This example shows how to search 16 lead-doped crystals that contain carbon for a change in volume per atom of 2.19 %, to within 0.10 %, by calculating the change in volume per atom of one candidate at a time with MACE-MPA-0 in MACE.

From earlier calculations we already know the distance to the site's neighbours of each candidate:

```
candidate  crystal structure                      defect  mean distance to neighbours (Å)
Ta2VC3                  Immm  Pb-doped, cell of 30 atoms                           2.3211
Nb6AlSiC4              P-6m2  Pb-doped, cell of 48 atoms                           3.0503
Ti2SnC              P6_3/mmc  Pb-doped, cell of 32 atoms                           3.0872
Mg2C            antifluorite  Pb-doped, cell of 48 atoms                           2.4989
Ti2GaC              P6_3/mmc  Pb-doped, cell of 32 atoms                           3.0048
HfTi2CN2              I4/mmm  Pb-doped, cell of 30 atoms                           2.3780
Sc4C3                  I-43d  Pb-doped, cell of 28 atoms                           2.3527
Si4Ge3C                P-43m  Pb-doped, cell of 32 atoms                           2.6553
TaNbC2                 P-6m2  Pb-doped, cell of 36 atoms                           2.3020
Zr3CN2                 P-3m1  Pb-doped, cell of 24 atoms                           2.4334
NbAlWC                P6_3mc  Pb-doped, cell of 32 atoms                           2.9917
LiCdC12               P6/mmm  Pb-doped, cell of 56 atoms                           3.5953
Al4C3                   R-3m  Pb-doped, cell of 28 atoms                           2.1433
TiTaNbC3                P3m1  Pb-doped, cell of 24 atoms                           2.3406
TiTaSi2C4               P3m1  Pb-doped, cell of 32 atoms                           2.2625
Al3InC3                P-6m2  Pb-doped, cell of 28 atoms                           2.1417
```

Among lead-doped crystals that contain carbon, a larger distance to the site's neighbours has mostly gone with a smaller change in volume per atom in earlier results, and this helps us decide what to try next.

1. Our first calculation is for Pb-doped Al4C3, and it gives 4.51 %.
2. That is too high, so we pick a crystal with a larger distance to the site's neighbours: Pb-doped Si4Ge3C, whose distance to the site's neighbours is 2.6553 Å. It gives 2.17 %.

The result is near enough to 2.19 %, and this crystal is the one we wanted.